Using VASP 6.6.1 with r2SCAN, we locate the volume per atom at which Te (fcc) reaches a pressure of 9 GPa to within 1 GPa. The available settings are limited to 25.004, 28.414, 29.55 and 30.687 Å³.

The first run, at 28.414 Å³, gives 0 GPa. So far the result is too low. From physics, a smaller volume means a higher pressure. This points to 25.004 Å³, and the run gives 9 GPa. This value is within the tolerance, which ends the search.